### Screening crystals that contain rubidium for a given minimum direct gap

The question is which of 11 crystals that contain rubidium has a minimum direct gap within 0.200 eV of 1.348 eV. Calculations with LDA in FLEUR are made for one candidate after another. Each crystal structure had first been relaxed using PBE.

For all candidates, the mean atomic mass is known in advance. It is listed in the following table.

| candidate | mean atomic mass (u) |
|---|---|
| RbF (CsCl type) | 52 |
| RbAgBr2 (P-3m1) | 88 |
| RbPbI2Br (P4/mmm) | 125 |
| Rb2IBr (P4/mmm) | 94 |
| RbF (zinc blende) | 52 |
| RbAgCl2 (P-3m1) | 66 |
| RbCl (rock salt) | 60 |
| RbF (rock salt) | 52 |
| Rb2Sn2O3 (R-3m) | 65 |
| RbHgF3 (cubic perovskite) | 69 |
| CsRbF2 (P4/mmm) | 64 |

The choice of candidates rests on earlier results for crystals that contain rubidium. In these, the minimum direct gap is mostly smaller where the mean atomic mass is higher.

The first calculation is for RbHgF3. It yields a minimum direct gap of 2.463 eV.

Since the result is too high, Rb2IBr is chosen next for its higher mean atomic mass of 94 u. It yields 3.041 eV.

With Rb2IBr, the search moved away from the target despite the rule of thumb. The mean atomic mass is only part of the picture. Since the result lies above the target, a crystal with a higher mean atomic mass is taken next: RbPbI2Br, at 125 u, which gives 1.370 eV.

This crystal is therefore the one that was sought.